## The share of In replaced by Al at which ScInN2 (Cm) reaches a chosen band gap

The aim of this search is to find the share of In replaced by Al at which the band gap of ScInN2 (Cm) reaches 1.228 eV, within 0.040 eV. The question is answered with PBEsol calculations in GPAW 26.7.0. Only the settings 0, 33.3, 66.7 and 100 % are available for the runs.

Starting at 100 %, the calculation returns 0.715 eV.

The search began at one of the two extreme settings, and the value obtained there was too low. This leaves only the settings on a single side as options, and 66.7 % was run next. It gave 1.229 eV. This result lies close enough to the target, so no further runs are needed.